# WMoN2 (P-6m2): the biaxial strain in the (10-10) plane required for a specified volume per atom

The question addressed here was at which biaxial strain in the (10-10) plane the volume per atom of WMoN2 (P-6m2) would equal 10.284 Å³ to within 0.020 Å³. It was answered with PBEsol calculations in VASP 6.6.1. The grid of settings comprised 0, +0.8, +1.6 and +2.4 % only.

Starting at 0 %, we obtained 10.026 Å³. The value obtained so far was too low. Since stretching a crystal usually gives it more volume, the next run used +1.6 %, which gave 10.244 Å³.

The change was in the right direction but insufficient. Continuing to +2.4 % gave 10.356 Å³. Between +1.6 % and +2.4 %, two adjacent settings, the results enclosed the target of 10.284 Å³, but neither came within the tolerance. The closer of the two was +1.6 %, which gave 10.244 Å³. By linear interpolation, the target would be reached at about +1.89 %.